There are 10 crystals that contain antimony to choose from, and the goal is a Young's modulus of 23.59 GPa within 3.00 GPa. Candidates are calculated in turn with MACE-MPA-0 in MACE. Here is the mean nearest-neighbour distance of each candidate, taken from earlier calculations:

| candidate | structure | mean nearest-neighbour distance (Å) |
|---|---|---|
| Al4Bi2SbAs | P-4m2 | 2.6511 |
| B7Sb3P4 | R3m | 2.0447 |
| InBSb2 | R3m | 2.4444 |
| In5Sb2As3 | I-4m2 | 2.7422 |
| RbSn2Sb3O12 | R-3 | 1.9814 |
| TiRuSb2O6 | C2/m | 2.0166 |
| ZnNi2PdSb4 | P2/m | 2.6395 |
| AlGa2SbAs2N2 | P3m1 | 2.1143 |
| Al5InSbN5 | P3m1 | 1.9926 |
| AuPdBi4Sb4 | C222 | 2.9075 |

Earlier results for crystals that contain antimony show that those with a larger mean nearest-neighbour distance mostly have a lower Young's modulus. That guides the choice of the next candidate.

Starting with ZnNi2PdSb4, the calculated Young's modulus is 96.23 GPa. To bring the value down, the next candidate has a larger mean nearest-neighbour distance: In5Sb2As3 (2.7422 Å). The result is 49.02 GPa. From the last two results, the linear estimate is a mean nearest-neighbour distance of about 2.7975 Å. Among those left, AuPdBi4Sb4 is nearest with 2.9075 Å. It gives 24.95 GPa. The value is acceptably close to 23.59 GPa, which makes this crystal the answer.